**Finding the biaxial strain in the (001) plane that gives MgSiN2 (I-42d) a chosen band gap**

Using SIESTA with PBEsol, we search for the biaxial strain in the (001) plane at which MgSiN2 (I-42d) reaches a band gap of 3.274 eV, within 0.006 eV. Calculations are available only at the following settings: -2.4, -1.2, 0, +1.2 and +2.4 %.

A first run at 0 % yields 3.333 eV. Too high, then. One result alone does not show the direction, so the next run is at -2.4 %. The result is 3.278 eV. This lies close enough to the target, and we stop here.